# SiGeN2O (Cc): adjusting strain along [010] under uniaxial stress to reach a set minimum direct gap

Runs with PBEsol in VASP search for the strain along [010] under uniaxial stress that brings the minimum direct gap of SiGeN2O (Cc) to 3.75 eV, within 0.01 eV. At -2, -1, 0, +1 and +2 % a run is possible, and at no other setting.

A first calculation at 0 % returns 3.83 eV. Too high so far. With a single point the direction is unknown, so −1 % is tried next, giving 3.86 eV. By a linear estimate, the target lies near +2.7 %. The next run uses the nearest setting, +2 %, and returns 3.75 eV. That is within the tolerance of the target, so the search ends.